Which of 12 crystals that contain scandium comes to a Young's modulus of 243 GPa, within 10 GPa, is found by calculating the candidates one after another with r2SCAN+D3(BJ) in the unnamed plane-wave code. For each of the candidates, the volume per atom is known from previous calculations:

| candidate | volume per atom (Å³) |
|---|---|
| ScGaAu2O4 (P-3m1) | 12.8 |
| Sc2ZnO4 (spinel) | 11.8 |
| ScAlGa4N6 (Cm) | 11.6 |
| Sc3Ga2InN6 (R3) | 13.3 |
| ScGaAu2S4 (P-3m1) | 21.0 |
| Sc2GaN3 (Immm) | 10.7 |
| Sc3Zn2GaO8 (R-3m) | 11.4 |
| ScZnGaO4 (Imma) | 11.0 |
| Sc4C3N (Pm-3m) | 12.3 |
| Sc2AlInN4 (Cm) | 10.8 |
| Sc2AlN3 (Immm) | 10.3 |
| ScSiS3 (P-31m) | 21.2 |

For crystals that contain scandium, earlier results suggest a useful rule: where the volume per atom is larger, the Young's modulus is mostly lower. This helps decide which candidate to try. The first candidate is ScGaAu2O4, whose Young's modulus comes out at 136 GPa. The last result lies below the target, which calls for a smaller volume per atom. The candidate Sc2AlN3, at 10.3 Å³, yields 408 GPa. Following a straight line through the latest pair of results gives a volume per atom of about 11.8 Å³. At 11.8 Å³, Sc2ZnO4 is the closest candidate left, and it gives 208 GPa. The result is below the target. Turning to a crystal with a smaller volume per atom, we pick Sc2GaN3 (10.7 Å³) and get 344 GPa. The last result lies above the target, which calls for a larger volume per atom. The candidate ScAlGa4N6, at 11.6 Å³, yields 236 GPa. The value now falls within the accepted range around the target, so this is the crystal the search was after.